We want to find the biaxial strain in the (100) plane at which Si2As2O (Cmc2_1) has a density of 3.62 g/cm³, allowing a tolerance of 0.01 g/cm³. The calculations use PET-OMat-S in UPET. Only the settings -2.25, -1.5, -0.75 and 0 % were available for the runs.

We begin at 0 %, which yields 3.53 g/cm³.

Because stretching a crystal usually lowers its density, a result that is too low tells us which side of the range to try next. We therefore choose -1.5 % and obtain 3.62 g/cm³.

Since this matches the target of 3.62 g/cm³ within the tolerance, no further runs are needed.